# A screen of crystals of four elements by effective hole mass

We looked for a crystal among 12 crystals of four elements whose effective hole mass is 0.763 mₑ, with a tolerance of 0.060 mₑ. Each candidate was calculated in turn with LDA in SIESTA.

For each candidate, the minimum direct gap is known from previous calculations:

```
candidate    structure  minimum direct gap (eV)
CuAgBi2O4        P-6m2                      1.3
Ba3Y2O5F2       I4/mmm                      3.6
Ti2SnPb3O9        Cmmm                      2.4
W2MoSe3S3           Cm                      1.4
MgPbSeS           P3m1                      1.6
Y2AlInN4          P3m1                      1.3
ZnCdHgS3          P3m1                      0.6
RbNaPb2I6       P4/mmm                      1.0
Ba3In2O5F2      I4/mmm                      2.7
Al2Cu2TeS3          C2                      1.4
AlGa2InO6           R3                      3.0
Ga4In4As3P5         P1                      0.6
```

Previous results for crystals of four elements suggest that the minimum direct gap and the effective hole mass tend to rise together: a larger minimum direct gap mostly means a larger effective hole mass. We let this guide our choice.

First we calculated Al2Cu2TeS3: 0.421 mₑ. Since this is too low, the next candidate should have a larger minimum direct gap. We chose MgPbSeS (1.6 eV) and got 0.570 mₑ. That falls short of the target. Moving to a larger minimum direct gap, we tried Ti2SnPb3O9 at 2.4 eV, which gives 0.472 mₑ. For Ti2SnPb3O9, the result moved away from the target, against the rule of thumb, so the minimum direct gap is not all that counts. We carried on with the search. Since the result is below the target, I picked AlGa2InO6, whose minimum direct gap is larger, at 3.0 eV. It came out at 1.601 mₑ. From a straight line through the last two results, the target lies at a minimum direct gap of about 2.6 eV. The nearest candidate left is Ba3In2O5F2, with 2.7 eV, giving 0.774 mₑ. This matches 0.763 mₑ within the tolerance, so the search is over.